The question is which of 9 crystals that contain tellurium reaches a band gap of 1.69 eV, within 0.06 eV. Each candidate is calculated in turn, with revPBE in FLEUR. Before these calculations, the structures had been relaxed with PBEsol. Known mean atomic mass of the candidates:

```
candidate	mean atomic mass (u)
In4TeSeS2 (Pm)	91.25
Ca4Te3S (Pm-3m)	71.90
ZnPbTe2 (P-4m2)	131.94
ZnTe (P6_3mc)	96.49
Cd2HgTe2S (P3m1)	118.78
Pb2TeSe (R-3m)	155.24
GeSnTe2 (P4/mmm)	111.63
SnPbTe2 (P4/mmm)	145.28
CaLuScTe2Se2 (P2/m)	96.16
```

For crystals that contain tellurium, earlier results link mean atomic mass and band gap. A higher mean atomic mass mostly comes with a smaller band gap. The choice below follows this. The search starts with ZnTe. Result: 1.48 eV. Below the target. Next candidate: CaLuScTe2Se2, with a lower mean atomic mass of 96.16 u. Result: 0.56 eV. This step went away from the target, although the rule of thumb said otherwise. So the mean atomic mass does not explain everything. CaLuScTe2Se2 is set aside, and the search continues. With the value too low, Ca4Te3S follows, with a lower mean atomic mass of 71.90 u. It yields 1.66 eV. The result is within the tolerance. This crystal is the answer. The search took three runs.